The question is which biaxial strain in the (0001) plane brings the maximum atomic spin moment of NbFeS4 (P-6m2) to 1.532 μB, with a tolerance of 0.010 μB. It is answered with PBE+D3(BJ) calculations in VASP. Only the following settings can be computed: -1.5, -0.75, 0, +0.75 and +1.5 %.

At 0 %, the first calculation gives 1.500 μB.

The value is too low. A single run gives no direction, so a second run follows at +0.75 %, giving 1.562 μB.

The results for 0 % and +0.75 % enclose 1.532 μB, yet both fall outside the tolerance, and these two settings are neighbours. The best available result is therefore 1.562 μB, from +0.75 %. On a straight line between the two, the target is reached at about +0.39 %.